The goal is a minimum direct gap of 4.0 eV, within 0.1 eV, found among 11 sheets that contain arsenic. The minimum direct gap of each candidate is calculated in turn with r2SCAN+D3(BJ) in VASP. For reference, the table below gives the mean nearest-neighbour distance of the candidates, taken from earlier calculations.

```
candidate          form  mean nearest-neighbour distance (Å)
GeAsSe     single layer                                2.390
WAsBr      single layer                                2.580
TiZnAs2S8  single layer                                2.198
B2AsN          2 layers                                1.589
BAs        single layer                                1.943
As2O3          3 layers                                1.782
As2Se3         2 layers                                2.477
As2S3      single layer                                2.264
AsPTe3     single layer                                2.639
As2Te3     single layer                                2.698
SbAsO4         2 layers                                1.746
```

In earlier results for sheets that contain arsenic, the minimum direct gap was mostly smaller where the mean nearest-neighbour distance was larger. This helps decide which candidate to try.

We start with GeAsSe and get 2.3 eV. The last result sits below the target. Next comes As2O3, with its smaller mean nearest-neighbour distance of 1.782 Å, and it gives 4.0 eV. Found it after two runs. The search ends.